Zinc-doped crystals: matching a target change in volume per atom

The task is to find which of 12 zinc-doped crystals has a change in volume per atom of 2.4 %, within 0.2 %. The change in volume per atom is calculated for one candidate at a time, with r2SCAN in VASP.

Earlier calculations give the distance to the site's neighbours of each candidate. The table lists them.

\begin{tabular}{lrrr}
\hline
candidate & crystal structure & defect & mean distance to neighbours (Å) \\
\hline
InB2As2P & P3m1 & Zn-doped, cell of 24 atoms & 2.340 \\
LiInO2 & I4\_1/amd & Zn-doped, cell of 32 atoms & 2.136 \\
Ag3Au & Cu3Au type & Zn-doped, cell of 32 atoms & 2.875 \\
InBP2 & P3m1 & Zn-doped, cell of 36 atoms & 2.307 \\
Al3Ni & Pmmm & Zn-doped, cell of 32 atoms & 2.713 \\
Al2GaSb3 & P3m1 & Zn-doped, cell of 36 atoms & 2.636 \\
Cd2HgTe2Se & P3m1 & Zn-doped, cell of 24 atoms & 2.614 \\
AlBO3 & R-3c & Zn-doped, cell of 40 atoms & 1.778 \\
Sr2NiWO6 & I4/m & Zn-doped, cell of 40 atoms & 2.072 \\
TaAlO4 & Cmmm & Zn-doped, cell of 24 atoms & 2.067 \\
In2AsP & P3m1 & Zn-doped, cell of 36 atoms & 2.442 \\
AlGaAg2Te4 & I-4 & Zn-doped, cell of 32 atoms & 2.639 \\
\hline
\end{tabular}

Among zinc-doped crystals, a larger distance to the site's neighbours mostly goes with a smaller change in volume per atom. Earlier results show this. The choice of candidate follows from it.

The opening candidate is Zn-doped LiInO2, with a result of 1.6 %. The value falls short. A smaller distance to the site's neighbours should help. Zn-doped TaAlO4 has 2.067 Å and gives 2.5 %. The match is found. The search ends here, after two runs.